Calculations with r2SCAN, run in the unnamed plane-wave code, are used to find the pressure that gives CaSi (Cmcm) a Drude plasma energy of 2.78 eV within 0.01 eV. Runs can be carried out at the following settings only: 0, 2, 4, 6 and 8 GPa.

The initial run at 0 GPa gives a value of 2.70 eV. Since the first run was made at an extreme setting and returned a value that was too low, the search can continue in one direction only. The next run used 4 GPa and gave 2.79 eV. The result lies within the tolerance of the target value, so the search is complete after two runs.